Sought: a crystal among 10 crystals that contain scandium whose band gap is 0.82 eV, within 0.07 eV. The band gap is obtained with PBEsol in the unnamed plane-wave code, for one candidate at a time. Listed below, for each candidate, is the volume per atom as obtained in earlier calculations.

```
candidate,structure,volume per atom (Å³)
ScGa2InS6,Imm2,21.091
ScIn3N4,P3m1,15.115
ScZnAu6,Cm,16.957
ScPS2,C2/c,18.959
ScNbO4,P-4m2,10.404
ScAlB2N4,Pm,8.755
ScZn,Fd-3m,17.933
ScIr2,cubic Laves,16.370
LaScSi,I4/mmm,24.318
Sc4AlGa2InN8,P2/m,10.685
```

For crystals that contain scandium, earlier results indicate that the band gap mostly falls as the volume per atom rises. Candidates were therefore chosen on this basis. For the first candidate, ScIn3N4, a value of 0.57 eV is found. The last value lies below the target. Moving to a smaller volume per atom, Sc4AlGa2InN8 (10.685 Å³) is calculated, and 0.78 eV is obtained. The target 0.82 eV is thereby met, so this crystal was taken as the one looked for.